This search covers 11 crystals of space group Fddd that contain oxygen. The aim is a formation energy of −2.55 eV/atom, within 0.06 eV/atom, calculated with PBE+U in VASP 6.6.1, one crystal after another. The table below gives the mean atomic mass, known in advance, for each candidate.

| candidate | mean atomic mass (u) |
|---|---|
| Mn2CdO4 | 41 |
| Cr2Ag4O5 | 56 |
| Na3Ca2VO6 | 25 |
| Li4Cr2O5 | 19 |
| SrCr2P2O10 | 28 |
| Na3Mn2BiO6 | 40 |
| CaMn2As2O10 | 31 |
| NaFePtO3 | 54 |
| Mn2HgO4 | 53 |
| K3Mn2BiO6 | 44 |
| Mn2ZnO4 | 34 |

Within crystals of space group Fddd that contain oxygen, earlier results show that a higher mean atomic mass mostly means a higher formation energy. The search relies on this rule for these crystals only.

Starting candidate Na3Mn2BiO6. Result: −1.84 eV/atom.

We need a lower value and turn to Na3Ca2VO6, with a lower mean atomic mass of 25 u. It returns −2.54 eV/atom.

That matches −2.55 eV/atom, and the search ends with this crystal after two runs.